Calculations with PET-OMat-S, run in UPET, were used to find the strain along [100] under uniaxial stress that brings the transverse strain of GaAgSe2 (I-42d) to 0.344 %, allowing a deviation of 0.060 %. For this question the available runs cover -1.6, -0.8, +0.8 and +1.6 % only.

Starting at +1.6 %, the calculation gives -0.644 %.

Given that a crystal that is stretched in one direction usually shrinks across it, a result that is too low calls for a move toward -0.8 %. The run there gives 0.326 %. This meets the target of 0.344 % within the tolerance, and the search is complete.